We search 12 crystals that contain scandium for one with a band gap of 1.709 eV. A deviation of up to 0.070 eV is accepted. Each candidate is calculated in turn with vdW-DF-cx in VASP. The table below gives the volume per atom for each candidate. These values come from earlier calculations.

| candidate | structure | volume per atom (Å³) |
|---|---|---|
| ScGaN2 | P3m1 | 12.86 |
| ScAuTe2 | R-3m | 31.44 |
| Sc2Al2InN5 | C2/m | 10.44 |
| ScAuSe2 | R-3m | 25.42 |
| Sc4AlInN6 | Cmmm | 11.10 |
| Sc2AlN3 | I4/mmm | 10.44 |
| Y2Sc2InN5 | C2/m | 12.82 |
| ScZn2Au | Heusler | 15.90 |
| ScAuO2 | R-3m | 13.68 |
| ScBi | rock salt | 26.41 |
| ScCu3 | I4/mmm | 13.79 |
| Sc2InN3 | I4/mmm | 11.76 |

Earlier results for crystals that contain scandium help here. In them, volume per atom and band gap mostly move in opposite directions. The choice of candidate follows from this.

1. The first crystal tried is ScZn2Au. The result is 0.000 eV.
2. The value is too low. We therefore choose a crystal with a smaller volume per atom. That crystal is Sc2Al2InN5, with 10.44 Å³. It gives 1.753 eV.

The value meets the target of 1.709 eV. The search ends with this crystal.